The aim was to find the pressure for which the lattice parameter a of SrBi2O6 (P-31m) equals 5.490 Å to within 0.003 Å. To this end, HSE06 calculations were run with VASP. The accessible settings are restricted to 0, 2.5, 5 and 7.5 GPa, and no runs are possible at any other value.

The starting point was 0 GPa, for which 5.551 Å was found.

A value that is too high has been obtained up to this point. Since pressure usually shortens the lattice parameters, the setting 2.5 GPa is selected next, and the result is 5.527 Å.

The last two results, joined by a straight line, place the target at about 6.4 GPa. At 7.5 GPa, the nearest setting available, 5.491 Å was obtained.

The tolerance is met, and the search is concluded with three runs in total.

The complete sequence of runs is given in the following table.

| pressure (GPa) | a (Å) |
|---|---|
| 0 | 5.551 |
| 2.5 | 5.527 |
| 7.5 | 5.491 |